Candidates are drawn from 16 crystals of four elements, and for each in turn the shear modulus is calculated with GFN1-xTB in tblite. The aim is a value of 83 GPa, within 4 GPa.

The table below lists the mean nearest-neighbour distance for each candidate, taken from earlier calculations.

| candidate | structure | mean nearest-neighbour distance (Å) |
|---|---|---|
| Al3GaInP5 | Imm2 | 2.426 |
| Al5B2As5P2 | R3m | 2.253 |
| Ti3VC2N2 | Cm | 2.036 |
| Si10GeSn4C | Pm | 2.329 |
| ScIn6BN8 | P-42m | 1.937 |
| Al4GaInP6 | Cm | 2.408 |
| Al3Ga2As2P3 | Cm | 2.405 |
| Ga3SbAs2P2 | Cm | 2.464 |
| Al2In2AsP3 | Pmm2 | 2.429 |
| Si3GeSnC3 | Pmm2 | 2.023 |
| MgGa4CdO8 | F-43m | 2.048 |
| AlGa3As2P2 | Pm | 2.418 |
| Si8GeSnC10 | P1 | 1.927 |
| HfTaSi8C10 | Cm | 1.941 |
| B7As2P3N2 | Imm2 | 1.873 |
| AlGaInP3 | Cm | 2.411 |

Among crystals of four elements, a larger mean nearest-neighbour distance has mostly gone with a lower shear modulus in earlier results, and the choice is guided by this. Starting with AlGa3As2P2, one obtains 33 GPa. With the result below the target, MgGa4CdO8 follows, having a mean nearest-neighbour distance of 2.048 Å, which is smaller. Its result is 31 GPa. The result for MgGa4CdO8 moved away from the target, against the rule of thumb, so the mean nearest-neighbour distance evidently does not decide the matter alone. With the result below the target, B7As2P3N2 follows, having a mean nearest-neighbour distance of 1.873 Å, which is smaller. Its result is 137 GPa. A straight line through the last two results puts the target at a mean nearest-neighbour distance of about 1.962 Å. Of the candidates left, HfTaSi8C10 comes nearest (1.941 Å), and it gives 88 GPa. The value lies above the target, so Si3GeSnC3, whose mean nearest-neighbour distance of 2.023 Å is larger, is calculated next, giving 85 GPa. That result is within the tolerance, and this crystal is therefore the one sought.